### Selecting from crystals that contain cobalt by their volume per atom

The aim is to find, among 10 crystals that contain cobalt, a crystal whose volume per atom is 13.97 Å³ within 0.10 Å³. We calculate one candidate after another, using PET-OMat-S in UPET. The mean atomic mass needs no new calculation. The values for all candidates are these:

<table>
<tr><th>candidate</th><th>mean atomic mass (u)</th></tr>
<tr><td>Co3PtRh2 (Cm)</td><td>96.28</td></tr>
<tr><td>MnCoP2 (Pmn2_1)</td><td>43.95</td></tr>
<tr><td>CoCu4Ag3 (Pmm2)</td><td>79.59</td></tr>
<tr><td>CoNiSi4 (Pmmn)</td><td>38.33</td></tr>
<tr><td>CoPt (P4/mmm)</td><td>127.01</td></tr>
<tr><td>Mn6Co2CN (P4/mmm)</td><td>47.35</td></tr>
<tr><td>Co2Ni2SiGe (P-6m2)</td><td>55.99</td></tr>
<tr><td>CoAuSn8 (C222)</td><td>120.56</td></tr>
<tr><td>FeCo6Pt7 (C2/m)</td><td>126.79</td></tr>
<tr><td>CoNi2Cu (P4mm)</td><td>59.97</td></tr>
</table>

To choose the next candidate, we rely on a trend seen in earlier results for crystals that contain cobalt: a higher mean atomic mass mostly comes with a larger volume per atom.

The first candidate is Co2Ni2SiGe, and its volume per atom comes out as 11.25 Å³.

Since this falls short, the next candidate should have a higher mean atomic mass. We take CoCu4Ag3, with 79.59 u, and get 14.01 Å³.

So this is the crystal in question, and no further candidates need to be checked.